Finding the strain along [1-100] under uniaxial stress that gives Ga3InP4 (R3m) a chosen mean nearest-neighbour distance

My aim was to find the strain along [1-100] under uniaxial stress for which the mean nearest-neighbour distance of Ga3InP4 (R3m) comes to 2.3994 Å with an accuracy of 0.0006 Å. I did this with PET-OMat-S in UPET. I could only run the calculations at -2.4, -1.2, 0, +1.2 and +2.4 %.

I began with a run at +2.4 %, which gave 2.4030 Å. The value so far was too high. Since stretching a crystal usually moves its atoms apart, I moved to 0 %, which gave 2.4006 Å.

The straight line through the two most recent points meets the target at about -1.2 %, so I chose -1.2 % as the nearest possible setting. This gave 2.3975 Å. My search ended without a suitable setting. The target of 2.3994 Å falls between the results of -1.2 % and 0 %, and since these are neighbours, there is nothing in between to try. The closest result is 2.4006 Å, for 0 %. Interpolating linearly, I would expect the target at about -0.5 %.